Which of 12 crystals of space group Cm has a volume per atom of 28.1 Å³, within 0.6 Å³? The volume per atom is calculated for one candidate at a time with r2SCAN in VASP. For all candidates, the mean atomic mass is known in advance. It is listed here.

| candidate | mean atomic mass (u) |
|---|---|
| Cd6TeSe4S | 95.8 |
| Si4GeSnPbC5 | 47.6 |
| GeSnSb2Se5 | 92.2 |
| Zn2Cd3Se2S3 | 72.2 |
| Ge2SnS3 | 60.0 |
| Al3Cu3Ru4 | 67.6 |
| Al2In4SbP5 | 65.8 |
| Si3Ge2Sn3C4 | 52.8 |
| YAlGaInN4 | 44.6 |
| CaMg2CdO4 | 33.1 |
| Sn2Sb2Te3S2 | 103.1 |
| AlGa5Sb6 | 92.2 |

The choice is guided by earlier results for crystals of space group Cm. In these, a higher mean atomic mass mostly comes with a larger volume per atom.

Ge2SnS3 is calculated first. It gives 23.0 Å³.

The result is below the target. The next candidate should have a higher mean atomic mass. Zn2Cd3Se2S3, at 72.2 u, gives 24.1 Å³.

This is too low. A crystal with a higher mean atomic mass is next: GeSnSb2Se5, with 92.2 u. It gives 28.1 Å³.

The search ends with this crystal, after three runs. Its result is within the tolerance.